A crystal with a density of states near the Fermi level of 0.944 states/eV per atom, within a tolerance of 0.020 states/eV per atom, is sought among 11 crystals that contain lanthanum. Calculations are performed one crystal at a time, with PBE in Quantum ESPRESSO. For each candidate, the mean nearest-neighbour distance has been obtained in earlier calculations. These values are listed here.

```
candidate,mean nearest-neighbour distance (Å)
LaYFe2O6 (P4/mmm),2.0666
NaLaRu2O6 (I-42m),2.0883
La2MnCoO6 (Fm-3m),2.0776
LaNi2Si2 (I4/mmm),2.5187
LaMoN3 (P4mm),2.0144
Ba2LaIrO6 (R-3),2.1932
LaY (R3m),3.6014
BaLaBi2Sb2 (Cm),3.1977
La3V3Tl2C2 (P-4m2),2.4641
LaBi (CsCl type),3.5107
LaAlAu3Ge (P2/m),2.8023
```

For crystals that contain lanthanum, earlier results indicate that the density of states near the Fermi level is mostly higher where the mean nearest-neighbour distance is larger. The candidates are chosen on this basis. The search begins with LaNi2Si2, giving 0.768 states/eV per atom. To bring the value up, the next pick had a larger mean nearest-neighbour distance. It was LaAlAu3Ge, whose mean nearest-neighbour distance was 2.8023 Å, and the result was 0.400 states/eV per atom. The result for LaAlAu3Ge moved away from the target, contrary to the rule of thumb, so the mean nearest-neighbour distance is evidently not the only factor. The search continues. Being below the target, the result points to a larger mean nearest-neighbour distance. For LaY (mean nearest-neighbour distance 3.6014 Å), the calculation gave 1.557 states/eV per atom. A straight line through the last two results put the target at a mean nearest-neighbour distance of about 3.1780 Å. Of the remaining candidates, BaLaBi2Sb2 came nearest (3.1977 Å) and gave 0.629 states/eV per atom. Joining the last two results by a straight line, the target corresponds to a mean nearest-neighbour distance of approximately 3.3347 Å. The calculation for LaBi, the nearest remaining candidate at 3.5107 Å, gave 0.936 states/eV per atom. With this result inside the tolerance, the search among the crystals was concluded after five runs.